Of 14 gold-doped crystals, one is sought whose change in volume per atom is 3.6 %, within 0.1 %. Runs use PET-OMat-S in UPET, one candidate after another. From earlier calculations, the candidates have the following values of distance to the site's neighbours.

```
candidate   crystal structure                      defect  mean distance to neighbours (Å)
LaGa2PtIr                Cmme  Au-doped, cell of 30 atoms                            2.627
GeNi2O4                spinel  Au-doped, cell of 28 atoms                            2.266
PdPt5Si3                   C2  Au-doped, cell of 36 atoms                            2.752
SrZn2Sb2                P-3m1  Au-doped, cell of 30 atoms                            2.887
CaNi4O8                  R-3m  Au-doped, cell of 26 atoms                            2.006
LaCu2Ge2               I4/mmm  Au-doped, cell of 25 atoms                            2.592
SiS2                    I-42d  Au-doped, cell of 24 atoms                            2.367
CoNi2RuSi8             P4/mmm  Au-doped, cell of 24 atoms                            2.547
Cu2ZnSnS4               I-42m  Au-doped, cell of 40 atoms                            2.590
SrPt2             cubic Laves  Au-doped, cell of 24 atoms                            2.814
BeCdHgSe3                P3m1  Au-doped, cell of 24 atoms                            2.589
PtN2                     Pa-3  Au-doped, cell of 24 atoms                            2.171
CuPt7                   Fm-3m  Au-doped, cell of 32 atoms                            2.803
LiZn3CdPt3              P-4m2  Au-doped, cell of 32 atoms                            2.800
```

Earlier results suggest a rule for gold-doped crystals. Those with a larger distance to the site's neighbours mostly show a smaller change in volume per atom, and the next candidate is picked accordingly.

1. The first candidate is Au-doped SrPt2, with a change in volume per atom of 0.8 %.
2. The result falls short. Choosing a smaller distance to the site's neighbours leads to Au-doped GeNi2O4 (2.266 Å), which gives 3.6 %.

That result meets the target of 3.6 %, and the search stops after two runs.